### Search among films that contain aluminium for a specified band gap

Using VASP with PBEsol, the band gap is calculated for candidates from 13 films that contain aluminium, one at a time, until one reaches 4.004 eV within 0.200 eV.

Earlier calculations give the following values of mean nearest-neighbour distance for the candidates.

| candidate | crystal structure | film | mean nearest-neighbour distance (Å) |
|---|---|---|---|
| ScAlO3(11-20) | R3m | 11.2 Å | 1.873 |
| Al4Sb3As(010) | Cm | 10.7 Å | 2.554 |
| Al3Sn(100) | I4/mmm | 4.3 Å | 2.875 |
| AlIn2Sb2N(100) | I-4m2 | 4.1 Å | 2.364 |
| AlCo(110) | CsCl type | 8.0 Å | 2.413 |
| AlPO4(100) | I-4 | 10.1 Å | 1.577 |
| AlGa2As2P(100) | I-4m2 | 4.0 Å | 2.351 |
| NbAlO4(100) | C2/m | 5.8 Å | 1.840 |
| AlNi(10-10) | R-3m | 6.2 Å | 2.408 |
| AlInP2(11-20) | R3m | 8.0 Å | 2.388 |
| Al2O3(11-20) | R-3c | 4.8 Å | 1.808 |
| Mn2ZnAl(110) | P4/mmm | 7.7 Å | 2.554 |
| Al4RuMo(010) | Cmmm | 4.2 Å | 2.572 |

Among films that contain aluminium, a larger mean nearest-neighbour distance has mostly gone with a smaller band gap in earlier results. This trend is used to choose which candidate to try.

AlNi(10-10) is taken first, and its band gap is 0.000 eV.

This is too low, so a crystal with a smaller mean nearest-neighbour distance comes next: AlPO4(100), whose mean nearest-neighbour distance is 1.577 Å. It gives 3.896 eV.

With this the search is complete after two runs: this is the crystal required.